## Screening crystals of space group P2_1/m for a specified minimum direct gap

One candidate at a time, the minimum direct gap of 10 crystals of space group P2_1/m is calculated with vdW-DF-cx in SIESTA until one comes to 0.95 eV, within 0.10 eV. Previously calculated mean nearest-neighbour distance for each candidate:

```json
[
  {"candidate": "ZrHfSe4", "mean nearest-neighbour distance (Å)": 2.70},
  {"candidate": "TaVO5", "mean nearest-neighbour distance (Å)": 1.80},
  {"candidate": "Ge2SeS", "mean nearest-neighbour distance (Å)": 2.53},
  {"candidate": "ZrHfS4", "mean nearest-neighbour distance (Å)": 2.56},
  {"candidate": "Na2NiO2", "mean nearest-neighbour distance (Å)": 2.06},
  {"candidate": "MoO3", "mean nearest-neighbour distance (Å)": 1.78},
  {"candidate": "K2HBrO", "mean nearest-neighbour distance (Å)": 2.05},
  {"candidate": "ZrHfO4", "mean nearest-neighbour distance (Å)": 2.07},
  {"candidate": "TaNbO5", "mean nearest-neighbour distance (Å)": 1.89},
  {"candidate": "Sb4SeS5", "mean nearest-neighbour distance (Å)": 2.62}
]
```

Earlier results for crystals of space group P2_1/m show that those with a larger mean nearest-neighbour distance mostly have a smaller minimum direct gap. This guides the choice.

First calculated: TaVO5, at 1.71 eV. Since the value is above the target, a candidate with a larger mean nearest-neighbour distance follows: K2HBrO, at 2.05 Å. Result: 3.83 eV. Against expectation, K2HBrO moved the result away from the target. The mean nearest-neighbour distance is a rough guide only. To bring the value down, ZrHfSe4 is taken next, with a larger mean nearest-neighbour distance of 2.70 Å. It gives 0.64 eV. A straight line through the last two results puts the target at a mean nearest-neighbour distance of about 2.64 Å. Of the remaining candidates, Sb4SeS5 comes nearest, with 2.62 Å. It gives 0.95 eV. This crystal meets the criterion, so no further candidates are checked.